I want to know at which biaxial strain in the (001) plane the strain normal to the plane of Si3Ge3Sn2 (Pm) reaches -1.018 %, within 0.100 %. I answer this with PBE calculations in VASP 6.6.1. The available runs cover -2.4, -1.2, +1.2 and +2.4 % and nothing in between.

My first calculation is at -2.4 %. It gives 1.140 %.

At this point the value was too high, and it is known that a crystal that is stretched in a plane usually gets thinner across it. Following that, I tried +1.2 %, which gave -0.582 %.

A linear estimate gives about +2.1 %. The nearest available setting is +2.4 %, and there the value is -1.068 %.

That is close enough, so no further runs were needed.